Problem: which of 10 crystals of two elements has a minimum direct gap of 4.045 eV, to within 0.200 eV? We calculate the minimum direct gap with mTASK in VASP, one candidate at a time. Each crystal structure was first relaxed with r2SCAN, and the calculations started from these geometries.

The mean atomic mass is already known for every candidate and is listed below.

| candidate | structure | mean atomic mass (u) |
|---|---|---|
| GaN | wurtzite | 42 |
| GaSb | R-3m | 96 |
| MgTe | wurtzite | 76 |
| TeO3 | R-3c | 44 |
| AlN | P4_2/mnm | 20 |
| TiO2 | rutile | 27 |
| MgO | rock salt | 20 |
| AlN | R3m | 20 |
| CaC2 | rutile | 21 |
| TiS2 | rutile | 37 |

In earlier work on crystals of two elements, crystals with a higher mean atomic mass mostly had a smaller minimum direct gap. We rely on this trend, within crystals of two elements, to pick the next candidate. The first candidate is AlN (R3m), and its minimum direct gap comes out as 6.068 eV. The value exceeds the target, so GaN, with a higher mean atomic mass of 42 u, comes next and gives 2.814 eV. Drawing a straight line through the last two results, we expect the target at a mean atomic mass of roughly 34 u. We take TiS2 (37 u) and obtain 0.246 eV. This is a step in the wrong direction: TiS2 moved away from the target even though the mean atomic mass suggested otherwise. We carry on. With the value too low, the next choice is CaC2, which has a lower mean atomic mass of 21 u and gives 3.909 eV. The calculation for CaC2 gives 3.909 eV, which meets the target of 4.045 eV, after four runs.